For YScIn2N4 (P3m1), the question is which biaxial strain in the (11-20) plane yields an in-plane stress of −3.475 GPa, within 0.400 GPa. The answer is sought through r2SCAN calculations performed with VASP. The admissible settings are limited to -3, -1.5, +1.5 and +3 %.

The run at −1.5 % returns −2.058 GPa. At this stage the result is too high. It is known that more stretching needs more tensile stress. The search therefore moves to −3 %, where the value is −3.581 GPa. With this result inside the tolerance, the search stops.